You wanted to know what biaxial strain in the (0001) plane brings the minimum optical phonon frequency of Al2O3 (R-3c) to 306.51 cm⁻¹, give or take 0.50 cm⁻¹. I ran PBEsol calculations in GPAW to find out. Bear in mind that the only settings available for runs are -2.25, -1.5, -0.75 and 0 %.

Starting at 0 %, I obtained 299.36 cm⁻¹.
The first run used a setting at one end of the range, and its result was too low. That leaves only the settings on one side, so I tried −0.75 % next, which gave 302.98 cm⁻¹.
Fitting a straight line to the last two runs points to about −1.48 %. The run at −1.5 %, as close to that as the settings allow, gave 306.45 cm⁻¹.
That falls within the tolerance, so no further runs were needed.

For reference, here are all the runs described above, in the order I did them.

```
strain (%)	min. optical phonon at Γ (cm⁻¹)
0	299.36
-0.75	302.98
-1.5	306.45
```